Finding the biaxial strain in the (001) plane that brings MnFeNi2 (P4/mmm) to a chosen volume per atom

This search asks which biaxial strain in the (001) plane gives MnFeNi2 (P4/mmm) a volume per atom of 10.49 Å³, to within 0.02 Å³. Each step is a PBEsol calculation in Quantum ESPRESSO 7.5. Only the settings -3, -2, -1 and 0 % are available for calculation.

At 0 %, the calculation returns 10.84 Å³.

The current value is too high. It is known that stretching a crystal usually gives it more volume, so the search shifts to -1 % and finds 10.73 Å³.

Fitting a straight line to the last two runs, we expect the target at about -3.2 %. The run at -3 %, the nearest setting, returns 10.50 Å³.

The value falls inside the tolerance around the target, which ends the search after three runs.